The question in this section is which of 9 crystals that contain antimony has a shear modulus of 24.3 GPa, to within 0.6 GPa. The shear modulus was calculated one candidate at a time with PBEsol in the unnamed plane-wave code. The following table shows the formation energy of each candidate, which was obtained in earlier calculations.

```
candidate          formation energy (eV/atom)
AlGa3Sb3As (Cm)                        −0.156
Ga3InSb2P2 (Cm)                        −0.186
Ga3SbAsP (P3m1)                        −0.227
YScSb (P4/nmm)                         −0.940
Al2In2SbP3 (Amm2)                      −0.253
GaSb (rock salt)                        0.028
AlGa5SbAs5 (P3m1)                      −0.271
AlGa3SbAs3 (Pmm2)                      −0.275
Al2InSbAs2 (P3m1)                      −0.213
```

In earlier results for crystals that contain antimony, the formation energy and the shear modulus mostly move in opposite directions, with a higher formation energy going with a lower shear modulus, and this guided the choice.

I began with YScSb, which gives 44.8 GPa.

As this is too high, a crystal with a higher formation energy was needed, and GaSb, at 0.028 eV/atom, gives 21.0 GPa.

The last two results give a linear estimate of about −0.106 eV/atom for the formation energy. Among those left, AlGa3Sb3As comes nearest at −0.156 eV/atom, and its result is 31.7 GPa.

The search therefore ended without a match. On the basis of the results so far and the rule guiding the search, the crystal being sought should have a formation energy between −0.156 eV/atom and 0.028 eV/atom, yet none of the untried candidates falls within that range. The closest result was that of GaSb, at 21.0 GPa.